Among 10 crystals that contain lead, the search is for one with a volume per atom of 26.260 Å³ within 0.700 Å³, using LDA calculations in SIESTA, one candidate at a time.

The table below lists the mean atomic mass, already known, for each candidate.

| candidate | structure | mean atomic mass (u) |
|---|---|---|
| CuPb2Cl2O2 | I4/mmm | 83.0 |
| Al3GaPb2O8 | P1 | 49.5 |
| ZnPb4Se5 | I4/mmm | 128.9 |
| HfRu2PbO6 | P4/mmm | 68.4 |
| PbBi | R-3m | 208.1 |
| SiPbTeC | R3m | 93.7 |
| SnPb2O4 | P1 | 85.3 |
| MgHg2PbTe4 | R3m | 142.9 |
| CoPb | CsCl type | 133.1 |
| BePbTeS | R3m | 94.0 |

Guiding the choice is a trend seen in earlier results for crystals that contain lead, where a higher mean atomic mass mostly goes with a larger volume per atom. First in line is PbBi, whose volume per atom is 32.163 Å³. With the result too high, MgHg2PbTe4 is chosen for its lower mean atomic mass of 142.9 u. It yields 36.073 Å³. Moving away from the target, the result for MgHg2PbTe4 goes against the rule of thumb, and the mean atomic mass is evidently not all that counts. The search goes on. Since the result is above the target, the next candidate has a lower mean atomic mass. The choice is SnPb2O4 (85.3 u), which gives 16.673 Å³. From a linear estimate through the last two results, the target lies near a mean atomic mass of 113.8 u. The closest remaining candidate is ZnPb4Se5, at 128.9 u, which gives 26.490 Å³. That value lies close enough to 26.260 Å³, and this crystal ends the search after four runs.